For AlFeBi2O6 (R-3), the task is to find the biaxial strain in the (0001) plane at which the band gap equals 1.341 eV to within 0.010 eV. The runs below are r2SCAN calculations done in VASP. The crystal structures were relaxed beforehand with PBE, a different method from the one used for these calculations. Calculations are available at -2, -1, 0, +1 and +2 % and at no other settings.

The search begins with a run at -1 %, which gives 1.545 eV. We are above the target, but one run cannot tell us the direction. A second run at -2 % gives 1.597 eV. If we draw a straight line through the last two results, it meets the target at roughly +2.9 %. We use the closest setting, +2 %, and obtain 1.339 eV. This meets the tolerance, and the search finishes.